# Which value of the share of Cd replaced by Zn brings CdSe (wurtzite) to the wanted Poisson's ratio

The question was what share of Cd replaced by Zn brings the Poisson's ratio of CdSe (wurtzite) to 0.372, give or take 0.003. I searched for the answer with PBEsol in VASP. The settings available to me are 0, 25, 50, 75 and 100 %, and nothing in between.

Starting at 50 %, I got a value of 0.345. This was too low. To see which way the value moves, I ran 25 % as well and got 0.358. The direction was right but the step too small, so the next run was at 0 %, which gave 0.370. This is close enough to 0.372, and the search ended with that run.